For GaP (zinc blende), runs with PBE in GPAW were used to locate the thickness of a film with (110) faces that gives a minimum direct gap of 1.81 eV ± 0.02 eV. All calculations start from structures previously relaxed with PBEsol. Results exist for the settings 5.8, 9.6, 13.5 and 17.3 Å only. Intermediate settings were not computed.

The first run, at 9.6 Å, gives 1.68 eV. The value is too low, and a single point does not indicate the direction of change. A second run at 17.3 Å gives 1.80 eV. The search therefore ends, having required two runs in total.